Reaching a target band gap in BN (Fmm2) by varying the biaxial strain in the (010) plane

Which biaxial strain in the (010) plane gives BN (Fmm2) a band gap of 3.672 eV, within 0.020 eV? We find out by calculation with GFN1-xTB in tblite. Only the settings 0, +1.5, +3 and +4.5 % are open to us.

The first run, at +4.5 %, gives 3.440 eV.

The search starts at the edge of the range of settings. That first value is already too low. So every remaining candidate lies on one side. Next comes +1.5 %. The result is 3.669 eV. This meets the target within the tolerance. The search took two runs.